Films that contain tantalum screened by work function

The task: among 8 films that contain tantalum, find one whose work function is 3.888 eV, within 0.030 eV. We run PBE in GPAW for one crystal at a time. Earlier calculations give the mean nearest-neighbour distance of each candidate. Here they are.

```
candidate	crystal structure	film	mean nearest-neighbour distance (Å)
TaVC2(110)	P4/mmm	8.7 Å	2.08
TaCu(11-20)	WC type	9.8 Å	2.60
Ta3Si4Ge2(001)	C222	20.0 Å	2.58
TaAl8Ag4(001)	–	8 Å, Ag at the surface	2.70
Ta2NbTe6(010)	Cm	3.6 Å	2.69
TaSi2(0001)	P6_422	6.6 Å	2.61
Ta2Co(101)	I4/mcm	5.8 Å	2.53
TaSiC2(10-10)	P6_3mc	5.6 Å	1.90
```

To choose, we use what earlier results show for films that contain tantalum. Those with a larger mean nearest-neighbour distance mostly have a larger work function as well.

1. First candidate: TaSi2(0001). Its work function is 4.231 eV.
2. We are above the target. So we look for a smaller mean nearest-neighbour distance. TaVC2(110), at 2.08 Å, gives 3.801 eV.
3. This is too low, so we go to a crystal with a larger mean nearest-neighbour distance. That is Ta2Co(101), with 2.53 Å. Its result is 4.219 eV.

After three runs, the search stops here without a match. The results so far, read together with the rule that guided the search, put the wanted mean nearest-neighbour distance between 2.08 Å and 2.53 Å. None of the untried candidates falls in that range. The closest result was for TaVC2(110), at 3.801 eV.